# Locating a target minimum direct gap for Y2ScInN4 (C2/m) by scanning the strain along [001] under uniaxial stress

The target is a minimum direct gap of 1.90 eV (within 0.01 eV) for Y2ScInN4 (C2/m). Calculations with r2SCAN in the unnamed plane-wave code locate the required strain along [001] under uniaxial stress. Geometry relaxation had been carried out with PBEsol before these calculations. Runs are available at -2.4, -1.2, 0, +1.2 and +2.4 % and at no intermediate values.

Initially, at 0 %, the value is 1.81 eV. Below target after one run, the search continues at -2.4 %, with a result of 1.73 eV. The linear estimate from the last two runs is about +2.7 %. At +2.4 %, nearest to it, the result is 1.90 eV. This lies within the tolerance of the target, so the search ends after three runs.